Calculations with r2SCAN in VASP are used to find out which share of Pt replaced by Ag brings the longitudinal speed of sound of Pt (fcc) to 4.140 km/s, to within 0.020 km/s. Calculations can only be carried out at the following settings: 25, 50, 75 and 100 %.

Starting at 50 %, the calculated value is 3.850 km/s. The value is below the target. Since a single run does not show the direction, a second run at 25 % is needed, and it gives 4.134 km/s. Since this lies within the tolerance, no further runs are needed.